The aim is to find the pressure that brings the minimum direct gap of FeAs2 (Pnnm) to 0.607 eV, to within 0.007 eV. Calculations use rev-vdW-DF2 in CP2K 2026.2. Runs can only be done at 0, 5, 10 and 20 GPa.

The first run, at 0 GPa, gives 0.463 eV. Starting from an extreme setting left just one direction open once the first value proved too low. Next in line is 5 GPa, which yields 0.505 eV. Linearly, the last two runs point to about 17.1 GPa. Running at 20 GPa, the nearest available, yields 0.608 eV. The target of 0.607 eV is thus met within the tolerance after three runs.